At what biaxial strain in the (0001) plane does ZnSe (wurtzite) reach a minimum direct gap of 1.180 eV, within 0.008 eV? To find out, I run calculations with PBE in Quantum ESPRESSO. The setup allows runs at 0, +1, +2 and +3 %, with no settings in between or beyond these.

First run: at 0 %, the value is 1.197 eV. The starting point was the extreme setting, and the value it produced was too high. Because no setting lies further out, the remaining candidates are all on one side. Running +2 % gives 1.082 eV. The target lies between the results at 0 % and +2 %, so the next run is at +1 %, between them. It gives 1.176 eV. This meets the target of 1.180 eV within the tolerance, which ends the search. Interpolated between the runs, 1.180 eV exactly corresponds to roughly +0.81 %.

The runs described so far are listed below in the order in which they were done.

```
strain (%)	minimum direct gap (eV)
0	1.197
2	1.082
1	1.176
```